Picking out one of the crystals that contain gallium by its band gap

Using PBE in VASP 6.6.1, we calculate the band gap of 12 crystals that contain gallium one at a time until one reaches 1.1 eV, within 0.1 eV.

Previous calculations supply the mean nearest-neighbour distance for all candidates, which the table shows.

| candidate | mean nearest-neighbour distance (Å) |
|---|---|
| Al3Ga3P5N (Pmm2) | 2.3007 |
| Al3GaSb2P2 (R3m) | 2.4829 |
| AlGa2InSbAs3 (P3m1) | 2.5487 |
| ScAlGaInN4 (Cm) | 2.1455 |
| ScGa2InN4 (R3m) | 2.2076 |
| GaIn2Sb3 (Cm) | 2.7686 |
| Ga3AlN4 (Pc) | 1.9322 |
| Ga3As2P (Cm) | 2.4283 |
| Al3Ga2In3N8 (P3m1) | 1.9752 |
| AlGa2B3P6 (Cm) | 2.0841 |
| Al3Ga3Ni2Pt2 (Pm) | 2.4888 |
| Sr2NbGaO6 (Fm-3m) | 2.1549 |

Earlier results for crystals that contain gallium show that those with a larger mean nearest-neighbour distance mostly have a smaller band gap. We use this to guide the choice.

The first candidate is Sr2NbGaO6. It gives 3.3 eV. That is too high, so we turn to a crystal with a larger mean nearest-neighbour distance: GaIn2Sb3, with 2.7686 Å. It gives 0.0 eV. The last two results, on a straight line, place the target at a mean nearest-neighbour distance near 2.5640 Å. AlGa2InSbAs3 lies closest with 2.5487 Å and gives 0.0 eV. We need a higher value, so we choose Al3Ga3P5N, with a smaller mean nearest-neighbour distance of 2.3007 Å. Its result is 1.2 eV. That value matches the target, 1.1 eV, and the search ends after four runs.